We calculate the density of 15 crystals of space group Fmmm with r2SCAN in VASP, one candidate at a time, until one comes within 0.50 g/cm³ of 4.89 g/cm³.

We already have the mean atomic mass of all candidates. Here it is:

| candidate | mean atomic mass (u) |
|---|---|
| FeNiB | 41.8 |
| Cs2Pd2PtS4 | 89.1 |
| Ag2Mo5 | 99.4 |
| GeSn | 95.7 |
| Re2W | 185.4 |
| Cs2PtSn2S4 | 91.8 |
| Hg2TeS | 140.2 |
| NiW4 | 158.8 |
| LaTaN2O | 72.8 |
| AgRe2 | 160.1 |
| Ta2F | 127.0 |
| HfTi7Si8 | 46.1 |
| Rb2Pt3S4 | 98.3 |
| Mg2SeS | 39.9 |
| Nb3Al7Ru2 | 55.8 |

Earlier results for crystals of space group Fmmm show that those with a higher mean atomic mass mostly have a higher density. This guides which candidate to try next.

The first candidate is AgRe2, and its density comes out at 16.83 g/cm³. Too high, so we pick a candidate with a lower mean atomic mass. Nb3Al7Ru2 has 55.8 u and gives 6.00 g/cm³. A linear estimate from the last two results points to a mean atomic mass of roughly 45.1 u. We take HfTi7Si8, at 46.1 u the nearest one left, and obtain 5.16 g/cm³. The result lies within the tolerance, which makes this crystal the answer.